Suppose we need ZnCd3Te4 (Cm) with an ionisation energy of 5.628 eV, within 0.010 eV. Which thickness of a film with (010) faces achieves this? Calculations with r2SCAN in VASP will tell. The crystal structures used here had previously been relaxed with PBEsol. Calculations are available only at the following settings: 4.5, 6.8, 9 and 11.3 Å.

We begin at 11.3 Å and obtain 5.549 eV.

Since the opening run sat at an end of the available settings and fell short of the target, the search can move in one direction only. The next candidate is 9 Å, which yields 5.624 eV. Since this result is within the tolerance of the target, no further run is needed.